This search goes through 10 crystals with the cubic Laves structure until one reaches a bulk modulus of 91.4 GPa within 6.0 GPa. Calculations use PBE in CP2K, one candidate at a time. The table lists the formation energy of each candidate, taken from earlier calculations.

```
candidate  formation energy (eV/atom)
YAl2                            −0.55
Au2Pb                           −0.07
V2W                             −0.04
LuAl2                           −0.49
Au2Bi                           −0.06
ScAl2                           −0.50
TaV2                            −0.11
HfAl2                           −0.49
LaZn2                           −0.31
Li2Pb                           −0.16
```

Previous results for crystals with the cubic Laves structure show formation energy and bulk modulus rising together in most cases, with a higher formation energy usually paired with a higher bulk modulus. This guides the selection.

The search begins with YAl2, whose bulk modulus is 79.4 GPa. Since the value is too low, we choose ScAl2, whose formation energy is higher at −0.50 eV/atom. The result is 88.0 GPa. The search therefore ends here, with this crystal as the one sought.